Screening crystals that contain copper for a prescribed maximum atomic spin moment

The aim is to find, among 8 crystals that contain copper, a crystal whose maximum atomic spin moment is 0.33 μB within 0.04 μB. Each candidate is calculated in turn with LDA in GPAW. The structures were not relaxed with the method used here but with r2SCAN. We list the density of states near the Fermi level of the candidates in the table below. The values are taken from earlier calculations.

| candidate | structure | DOS within 0.2 eV of the Fermi level (states/eV per atom) |
|---|---|---|
| CoCu3 | P6_3/mmc | 1.2 |
| CoCu | NiAs type | 1.0 |
| CoCu2Sn | Heusler | 0.8 |
| TiAlCu2 | P4/mmm | 0.8 |
| ZrCuF6 | Fm-3m | 0.5 |
| Al2Ni2Cu3Pt3 | Pm | 0.8 |
| Al5CoNi3Cu | P4mm | 0.4 |
| NiCu2SnS4 | I-4 | 0.7 |

The choice of candidates is guided by earlier results for crystals that contain copper. In these, the maximum atomic spin moment is mostly larger when the density of states near the Fermi level is higher. Candidate 1 is CoCu3. Its maximum atomic spin moment is 1.29 μB. The value lies above the target. The next choice is NiCu2SnS4, with a lower density of states near the Fermi level of 0.7 states/eV per atom. It gives 0.55 μB. Too high a result calls for a lower density of states near the Fermi level. The candidate ZrCuF6, at 0.5 states/eV per atom, gives 0.75 μB. The value for ZrCuF6 went the wrong way. This shows that the density of states near the Fermi level is not the only factor. Since the value is too high, Al5CoNi3Cu is taken next for its lower density of states near the Fermi level of 0.4 states/eV per atom. The result is 0.33 μB. This crystal meets the target within the tolerance. The search is complete.